Calculations with r2SCAN in the unnamed plane-wave code were used to establish the pressure at which ScP (rock salt) attained a density of 3.804 g/cm³, with a tolerance of 0.020 g/cm³. The grid of settings comprised 0, 4, 8 and 16 GPa only.

The first run, at 0 GPa, gave 3.353 g/cm³. Because pressure raises the density, and the result up to that point was too low, 4 GPa was chosen next. It gave 3.478 g/cm³. According to a linear estimate based on the last two runs, the target lay at about 14.4 GPa. The next run was therefore made at 16 GPa, giving 3.797 g/cm³. The result met the target of 3.804 g/cm³ within the tolerance, so no further runs were made.